The aim is to find the pressure at which the density of NaAgS (Pnma) reaches 5.201 g/cm³, within 0.070 g/cm³. This is determined by calculations with SevenNet-0 in SevenNet. Runs can be performed at 0, 2, 4 and 8 GPa, and at no other setting.

The search starts at 0 GPa, with a result of 3.796 g/cm³. It is known that pressure raises the density. As the value was too low, the search moved to 4 GPa, and the result was 4.954 g/cm³. The direction was correct but the step too small. Continuing to 8 GPa gives 5.234 g/cm³. The result agrees with the target of 5.201 g/cm³ within the tolerance, so no further runs were made. By interpolation between the runs, the value 5.201 g/cm³ corresponds to about 7.53 GPa.